### Selecting from crystals of three elements by band gap

This search asks which of 14 crystals of three elements has a band gap of 1.9 eV, within 0.2 eV. We calculate the band gap with HSE06@PBE in GPAW 26.7.0, one candidate at a time. The calculations start from structures already relaxed with PBEsol.

The mean atomic mass is available in advance for every candidate and appears in the table below.

| candidate | structure | mean atomic mass (u) |
|---|---|---|
| TlPbBr3 | cubic perovskite | 130 |
| Na3ClF2 | Immm | 24 |
| SnSiO4 | P2_1/c | 35 |
| LiPN2 | I-42d | 16 |
| MgBe2P2 | P-3m1 | 21 |
| Na4Br3F | Pm-3m | 44 |
| Ca2AsBr | R-3m | 59 |
| Hf3SnS8 | I-42m | 76 |
| Na4Br2O | I4/mmm | 38 |
| Rb4HCl3 | P4/mmm | 56 |
| SiPbO3 | cubic perovskite | 57 |
| Hf2SeS3 | Imm2 | 89 |
| LuAlO3 | I4/mcm | 50 |
| Pb2SeS | Fd-3m | 131 |

This trend holds for crystals of three elements in earlier results: as the mean atomic mass gets higher, the band gap mostly gets smaller. It guides which candidate comes next.

For LiPN2, the first candidate, the calculation yields 5.1 eV. To bring the value down, the next candidate is Hf3SnS8, with a higher mean atomic mass of 76 u. It gives 2.0 eV. The result falls within the tolerance of the target, so this crystal is the one sought, found after two runs.